## Determination of the strain along [0001] under uniaxial stress at which MgZnO2 (P-6m2) attains a specified volume per atom

Calculations with PBEsol, carried out in Quantum ESPRESSO, were used to determine the strain along [0001] under uniaxial stress at which the volume per atom of MgZnO2 (P-6m2) equals 11.135 Å³ within 0.005 Å³. Calculations are available only at the following settings: -0.8, 0, +0.8 and +1.6 %.

A first calculation at 0 % gives 11.171 Å³.

As stretching a crystal usually gives it more volume, and the value obtained so far was too high, the search continued with -0.8 %. The result was 11.137 Å³.

This is within the tolerance, and the search ends here.